Which of 14 crystals that contain lead has a minimum direct gap of 0.42 eV within 0.10 eV? To answer this, the minimum direct gap was calculated candidate by candidate using PBE in GPAW 26.7.0. The structures used in these calculations had previously been relaxed with r2SCAN.

Known values of the mean atomic mass for the candidates are as follows.

```
candidate    structure  mean atomic mass (u)
SnPb3Te4        P4/mmm                156.34
NbPb2BiO6         Pmm2                 81.23
ZrAl2PbO6       P4/mmm                 44.84
SnPbCl2F2         P4mm                 72.47
ZrHfTiPb3O9       P3m1                 72.21
Nb2Pb4O9         P-3m1                 77.24
SnPbBr2F2         P4mm                 87.29
Ba2TiPbO6       P4/mmm                 62.57
ZrTi2Pb3O9        Cmmm                 63.50
CdPbSe2           P3m1                119.39
CdPb3Se4          C2/m                131.24
PbSe         rock salt                143.09
BaZr2PbO6         Amm2                 62.30
Si5PbN8           R-3m                 32.83
```

Among crystals that contain lead, a higher mean atomic mass has mostly gone with a smaller minimum direct gap in earlier results, and the selection was made accordingly. The calculation for CdPb3Se4, taken first, yields 0.82 eV. Too high. Moving to a higher mean atomic mass, the next candidate is PbSe (143.09 u), which yields 0.42 eV. With this result within the tolerance, the search is complete. It required two runs.